## Finding the share of Ge replaced by C that gives Si4Ge5Sn (Cm) a desired Debye temperature

We want to find the share of Ge replaced by C at which Si4Ge5Sn (Cm) has a Debye temperature of 836.6 K, to within 20.0 K, using PET-OMAD-S calculations in UPET 0.3.1. Calculations are available only at the following settings: 20, 60, 80 and 100 %.

The first run, at 20 %, gives 388.1 K. The opening run was placed at the edge of the range of settings. Its result fell short of the target, which leaves only the settings on one side to explore. Moving to 80 % gives 682.4 K. We are closer but not there yet, so the next run goes further, to 100 %. It yields 850.1 K. With that, the target is met within the tolerance, and the search ends.